## Target elastic constant C13 among crystals that contain zinc

Task: find which of 12 crystals that contain zinc has an elastic constant C13 of 26.95 GPa within 3.00 GPa, calculating the elastic constant C13 with SevenNet-0 in SevenNet for one candidate at a time. Known formation energies of the candidates, from earlier calculations:

```
candidate         formation energy (eV/atom)
ZnHgSn2O6 (R3)                         -1.31
Zn2SnF6 (P-62m)                        -2.18
MgHf2ZnO6 (R3)                         -2.93
ZnTe (wurtzite)                        -0.49
Zn3CdSeS3 (R3m)                        -0.73
ZnSe (wurtzite)                        -0.72
Zn2CdHgS4 (P3m1)                       -0.56
Ba2ZnS3 (P-6)                          -1.49
ZnCd4O5 (R-3m)                         -1.08
Zn4SiGeO8 (P3m1)                       -1.71
Li3ZnSn (R3m)                          -0.33
Zn3Te2Se (I-4m2)                       -0.55
```

For crystals that contain zinc, earlier results link a higher formation energy mostly to a lower elastic constant C13. The next candidate is picked accordingly. Zn2CdHgS4 comes first and yields 37.74 GPa. Too high. Next is Li3ZnSn, whose formation energy is higher (-0.33 eV/atom). Result: 20.42 GPa. A straight line through the last two results puts the target at a formation energy of about -0.42 eV/atom. Nearest among those left is ZnTe (-0.49 eV/atom), which gives 28.11 GPa. This matches 26.95 GPa within the tolerance, so this crystal is the one looked for.